**Tuning the mean nearest-neighbour distance of SiO2 (rutile) through the shear strain between [001] and [110]**

Calculations with PBEsol in the unnamed code are used to find the shear strain between [001] and [110] at which the mean nearest-neighbour distance of SiO2 (rutile) comes to 1.750 Å, within 0.001 Å. The available runs cover 0, +1.5, +3 and +4.5 % and nothing in between.

At 0 %, the first calculation yields 1.766 Å. The search began at one boundary of the settings, where the value proved too high. Moving to the only side left, it tries +1.5 % and finds 1.760 Å. Drawing a straight line through the last two points puts the target near +4.0 %. The closest setting we can use is +4.5 %, and it yields 1.750 Å. The value meets the target of 1.750 Å within the tolerance. The search is complete after three runs.